### Rb2KNb3O9 (P3m1): setting the band gap through the choice of pressure

The question is at which pressure the band gap of Rb2KNb3O9 (P3m1) reaches 2.37 eV, within 0.03 eV. I approached it with r2SCAN calculations in VASP. Calculations can only be run at the following settings: 0, 3, 6 and 12 GPa.

At 3 GPa, the calculation gives 2.74 eV.
The value is above the target. Since one point does not indicate the direction, I tried 12 GPa next, which gave 2.39 eV.
This agrees with 2.37 eV within the tolerance, so no further runs are needed.